At what pressure does the lattice parameter a of SiC (R3m) come to 3.0386 Å, within 0.0040 Å? Calculations with PBEsol in Quantum ESPRESSO 7.5 provide the answer. Only a fixed set of settings could be run, namely 0, 5, 10 and 20 GPa.

The starting point was 0 GPa, where the value came out as 3.0781 Å. The last result was too high, and because pressure usually shortens the lattice parameters, the following run used 5 GPa. It returned 3.0561 Å. According to a linear estimate, the target lies at about 9.0 GPa. The run at 10 GPa, as close to this as the settings allow, gave 3.0360 Å. The result meets the target of 3.0386 Å within the tolerance, which ended the search after three runs.

All of the calculations discussed above are summarised in the following table in order of execution.

```
pressure (GPa)   a (Å)
0               3.0781
5               3.0561
10              3.0360
```